The aim was an effective hole mass of 1.174 mₑ for LiCl (rock salt), with a tolerance of 0.010 mₑ, reached by varying the share of Cl replaced by Br. All runs were done in GPAW at the r2SCAN level. Runs were available for 0, 25, 75 and 100 %, and only for these.

Starting at 100 %, the calculation returned 0.926 mₑ. The first run used a setting at one end of the range and gave a value that was too low. The search therefore moved to the only side left and tried 75 %, which gave 0.977 mₑ. The step had been in the right direction but too short. The next run, at 0 %, went further and gave 1.175 mₑ. Since this met the target within the tolerance, the search was complete after three runs. Interpolated between the runs, exactly 1.174 mₑ would have been reached at about 0.4 %.